Question: at which biaxial strain in the (0001) plane does the maximum zone-centre phonon frequency without LO shift of Si5Ge (P3m1) reach 488.6 cm⁻¹, within 0.6 cm⁻¹? Calculations with PBEsol in GPAW 26.7.0 are used to find out. Runs can be done only at 0, +0.75, +1.5 and +2.25 %.

Starting at 0 %, the calculation gives 497.5 cm⁻¹. With the first run at the end of the range and the result too high, the search can only go one way. +1.5 % comes next and gives 488.8 cm⁻¹. This meets the target of 488.6 cm⁻¹. Search ends.